The search concerned 10 films that contain niobium. A work function of 4.945 eV, with a tolerance of 0.050 eV, was to be found, and the candidates were calculated one at a time at the PBEsol level with Quantum ESPRESSO. The table below gives the mean nearest-neighbour distance of each candidate, as obtained in earlier calculations.

```
candidate	crystal structure	film	mean nearest-neighbour distance (Å)
NbN(10-10)	–	10 Å, Nb at the surface	2.150
ZrNbCN(11-20)	P3m1	4.7 Å	2.064
TiNbSi3Ge(100)	C2	6.3 Å	2.560
Nb2Al3W3(100)	–	8 Å, W at the surface	2.691
NbVS4(010)	Cmmm	16.6 Å	2.303
NbSi2(001)	I4/mmm	4.1 Å	2.486
NbVN2(11-20)	P3m1	4.6 Å	1.881
TaNbRu2(100)	P2/m	9.0 Å	2.624
Zr2Ti2NbN5(100)	C2/m	4.5 Å	2.010
Cs2NbCuSe4(100)	Fddd	7.2 Å	2.650
```

For films that contain niobium, it was found earlier that the work function is mostly larger where the mean nearest-neighbour distance is larger. This trend is used in selecting candidates.

NbSi2(001) was calculated first, yielding a work function of 4.383 eV. A result below the target was obtained, so Cs2NbCuSe4(100) was selected, having a larger mean nearest-neighbour distance of 2.650 Å. The calculation gave 3.750 eV. Against expectation, the value for Cs2NbCuSe4(100) lies further from the target. Evidently the mean nearest-neighbour distance does not determine the outcome alone. The search was continued. Since the last result was too low, a candidate with a larger mean nearest-neighbour distance was taken. For Nb2Al3W3(100) (2.691 Å), 4.938 eV was obtained. The target of 4.945 eV is thus met within the tolerance, and the search is concluded after three runs.